Finding the thickness of a film with (110) faces that gives Mo (bcc) a target density of states near the Fermi level

This page tracks a search for the thickness of a film with (110) faces that brings the density of states near the Fermi level of Mo (bcc) to 0.95 states/eV per atom within 0.01 states/eV per atom, with each run done in GPAW at the PBEsol level. The settings open to us are 4.4, 6.6, 8.9 and 11.1 Å, and no runs are possible in between.

A first run at 6.6 Å comes out at 1.01 states/eV per atom. Because the result is too high and the trend is not yet known, a second calculation follows at 11.1 Å, with 0.83 states/eV per atom. The target falls between the values at 6.6 Å and 11.1 Å. A run at 8.9 Å, in between, yields 0.95 states/eV per atom. This lies within the tolerance of the target, so the search ends here, after three runs.